We wish to determine the biaxial strain in the (100) plane for which ZnCdO2 (P-4m2) has a density of 6.273 g/cm³, allowing a tolerance of 0.005 g/cm³. Each trial is a calculation with PBEsol+SOC, carried out in the unnamed code. Runs may be carried out at -1, -0.5, 0, +0.5 and +1 %, and at no other settings.

The calculation at +0.5 %, our starting point, gives 6.303 g/cm³. Because stretching a crystal usually lowers its density, a result that is too high tells us on which side of the current setting to look. The next run uses +1 % and yields 6.276 g/cm³. The result is within the tolerance, so the target of 6.273 g/cm³ is met and no further runs are needed.